The question here is which share of Si replaced by Ge gives Si (diamond) a mean nearest-neighbour distance of 2.36 Å, within 0.01 Å. It is answered by a series of PBE calculations in VASP 6.6.1. Calculations are available only at the settings 0, 25, 50, 87.5 and 100 %.

The search begins at 100 %, where the result is 2.49 Å.
First run: extreme setting, value too high. Only the settings on one side remain, so 87.5 % comes next. Result: 2.46 Å.
A straight line through the last two runs reaches the target at about 46 %. The nearest available setting is 50 %, which gives 2.42 Å.
Since the previous step was in the right direction but too short, the search goes further, to 25 %, where the result is 2.39 Å.
The value moved toward the target without reaching it. Continuing in the same direction, a run at 0 % gives 2.37 Å.
That result is within the tolerance, and the search is complete after five runs.